Task: among 11 crystals of four elements, find one whose minimum direct gap is 1.640 eV, within 0.100 eV. Candidates are computed one after another. We use SCAN in GPAW. The structures used here come from a relaxation with r2SCAN. We already know the mean atomic mass of every candidate. The table lists these values.

| candidate | structure | mean atomic mass (u) |
|---|---|---|
| BaSrZr2O6 | I-42m | 50.34 |
| Al2InAs2P | Imm2 | 58.27 |
| Sc3Zn2InO8 | R-3m | 36.32 |
| ScGa2BN4 | P3m1 | 31.41 |
| CaMg2CdSe4 | Cm | 64.62 |
| GaInAg2S4 | I-4 | 66.07 |
| Ga2CuPS2 | I-4m2 | 49.68 |
| Na2GaInS4 | I-4 | 44.85 |
| ZnGaNO | Pmc2_1 | 41.28 |
| Ga2InAs2P | Imm2 | 72.51 |
| KScSn2O6 | Amm2 | 41.75 |

Earlier results for crystals of four elements show a pattern. Those with a higher mean atomic mass mostly have a smaller minimum direct gap. This guides the choice.

BaSrZr2O6 is calculated first. Its minimum direct gap is 4.081 eV. The value is too high. We choose Ga2InAs2P, whose mean atomic mass is higher, at 72.51 u. It returns 0.807 eV. The last two results define a straight line. It reaches the target at a mean atomic mass of roughly 66.87 u. The nearest candidate left is GaInAg2S4, at 66.07 u, which gives 1.066 eV. The result lies below the target. So we move to a lower mean atomic mass. Al2InAs2P, with 58.27 u, gives 1.726 eV. The result meets 1.640 eV. So this crystal is the answer.